We searched for the biaxial strain in the (001) plane that brought the volume per atom of YSc2In2N5 (Imm2) to 12.777 Å³, within 0.040 Å³, using r2SCAN calculations in the unnamed plane-wave code. The available settings were -2, -1, 0, +1 and +2 %, and no runs were made at other values.

The search began with a run at 0 % and a result of 12.566 Å³. The next setting followed from physics: stretching a crystal usually gives it more volume. As the value was too low, we ran +2 %, which gave 12.943 Å³. A linear estimate from the last two runs put the target at about +1.1 %, so we ran at +1 %, the closest setting available. It gave 12.752 Å³. This was close enough to the target, and we stopped the search at that point.